We look for the biaxial strain in the (0001) plane that gives MnRuAs (P-62m) an in-plane stress of −3.17 GPa, to within 0.70 GPa. Each run is a SevenNet-l3i5 calculation in SevenNet 0.13.0. Only a limited set of settings is available. It consists of -3, -1.5, +1.5 and +3 %.

Run one is at +1.5 %. It yields 2.77 GPa. We know that more stretching needs more tensile stress. The current value is too high. This points to −3 % as the next setting. The result is −7.97 GPa. The linear estimate from the last two runs is −1.0 %. Nearest to that is −1.5 %, which gives −3.24 GPa. The result matches −3.17 GPa within the tolerance. We stop here.